For Ge2PbSe3 (P-3m1), we vary the biaxial strain in the (0001) plane until the volume per atom matches 25.24 Å³ within 0.03 Å³. All runs use PBE in VASP. The available settings are limited to -0.8, 0, +0.8 and +1.6 %.

A first run at 0 % gives a value of 25.02 Å³. The current value is too low. Since stretching a crystal usually gives it more volume, the next run uses +1.6 % and gives 25.48 Å³.

From a straight line through the two most recent runs, the target lies at roughly +0.77 %. At +0.8 %, the closest available setting, we find 25.25 Å³. This satisfies the tolerance, and the search concludes.